The task is to find, among 12 crystals of two elements, a crystal with an effective electron mass of 0.58 mₑ give or take 0.02 mₑ. We work through the candidates one by one, using PBE in VASP 6.6.1. From earlier calculations, we already know the band gap of each candidate. The table below lists these values.

```
candidate    structure  band gap (eV)
KS               P-62m            1.5
Si5Ge           Cmc2_1            0.4
BAs        zinc blende            1.2
Cs3Sb            Fm-3m            0.6
Si3Ge            P-3m1            0.4
LiH          rock salt            3.0
BN            wurtzite            5.2
NaBr         rock salt            4.1
SiO2             Fd-3m            5.4
Sn3As4           P-43m            0.4
ScF3              Pnma            5.7
Si9Ge              R3m            0.6
```

When choosing among crystals of two elements, it helps that a larger band gap has mostly gone with a larger effective electron mass in earlier results for such crystals. We let this guide the search. The first candidate is KS, and its effective electron mass comes out at 0.52 mₑ. That is too low, so next we take a crystal with a larger band gap: NaBr, whose band gap is 4.1 eV. It gives 0.32 mₑ. The result for NaBr moved away from the target, against the rule of thumb, so band gap is not all that matters. The search goes on. We are too low, which points to a crystal with a larger band gap. With 5.2 eV, BN fits, and it gives 0.42 mₑ. The value lies below the target, so we turn to ScF3, whose band gap of 5.7 eV is larger. It comes out at 3.58 mₑ. A linear estimate from the last two results suggests a band gap of roughly 5.2 eV. SiO2, with 5.4 eV, is the nearest candidate left, and its result is 0.58 mₑ. So this crystal is the one we were searching for, and we can stop here.